### Search over biaxial strain in the (001) plane for a chosen density of states near the Fermi level of CuIr2 (I4/mcm)

For CuIr2 (I4/mcm) we search for the biaxial strain in the (001) plane that gives a density of states near the Fermi level of 1.31 states/eV per atom within 0.02 states/eV per atom. Each run is a PBEsol calculation in GPAW. Runs are possible only at -2, -1, 0, +1 and +2 %.

The first run, at 0 %, gives 1.41 states/eV per atom. We are above the target and do not yet know which way to move. So the next run is at -1 %, which gives 1.49 states/eV per atom. A linear estimate from the last two runs points to about +1.2 %. We run at the closest available setting, +1 %, and get 1.32 states/eV per atom. This is within the tolerance, and the search is complete after three runs.